### Finding the thickness of a film with (11-20) faces for a set mean nearest-neighbour distance in CoCu (R-3m)

Here, PBE calculations in GPAW 26.7.0 locate the thickness of a film with (11-20) faces that gives CoCu (R-3m) a mean nearest-neighbour distance of 2.4126 Å to within 0.0002 Å. Runs are possible at 3.7, 5, 6.2 and 7.5 Å only.

The search begins at 6.2 Å, which yields 2.4122 Å. The result lies below the target. A second run at 5 Å shows the direction and gives 2.4034 Å. The step went the wrong way, so the run at 7.5 Å, on the other side, follows and gives 2.4127 Å. This meets the target of 2.4126 Å within the tolerance, so no further run follows.